Selecting one of the crystals of space group P-1 by its formation energy

The task is to find, among 14 crystals of space group P-1, one with a formation energy of −1.3395 eV/atom ± 0.0900 eV/atom. Candidates are calculated one after another with MACE-MPA-0 in MACE 0.3.16.

For each candidate, the table lists the volume per atom obtained in earlier calculations.

```
candidate,volume per atom (Å³)
LuGaAg2O4,14.1
TiGeSn2O8,11.4
ZrSiGeSnO8,10.8
CoCuAs2P2,15.9
BiSbP2O10,13.8
NaLiAg8Cl10,21.9
Li4GeO4,10.3
Li4SnO4,10.9
HfSi2SnO8,10.1
SrCaMg2O8,12.0
SiGeSn2O8,10.6
ZrTiSiSnO8,11.1
TiW2MoSi8,13.5
Y2Sc4AlInN8,12.2
```

The choice of candidates is guided by a trend seen in earlier results for crystals of space group P-1: where the volume per atom is larger, the formation energy is mostly higher as well.

Li4GeO4 is calculated first, and its formation energy is −2.0922 eV/atom. Since the value is too low, the next crystal should have a larger volume per atom. The choice is LuGaAg2O4, at 14.1 Å³, and it yields −1.8877 eV/atom. Because the last result falls short of the target, CoCuAs2P2 is taken next for its larger volume per atom of 15.9 Å³. Its result is −0.1244 eV/atom. The search ends here without a match. From the results so far and the rule that guided the search, the wanted crystal should have a volume per atom between 14.1 Å³ and 15.9 Å³, but none of the untried candidates falls in that range. The closest result was that of LuGaAg2O4, with −1.8877 eV/atom.